A target band gap of 1.351 eV for MgCdHg2Te4 (Pmm2), within 0.060 eV, is approached by varying the share of Hg replaced by Zn, with each run computed using r2SCANh in VASP. All calculations were carried out on structures previously relaxed with r2SCAN. Runs could be performed at 0, 25, 50, 75 and 100 % only.

A value of 1.118 eV results from the initial calculation at 0 %. The value from the first run at an extreme setting was found to be too low, which left settings on one side only. 25 % was taken next and gave 1.351 eV. The result falls within the tolerance, and the search was terminated at this point.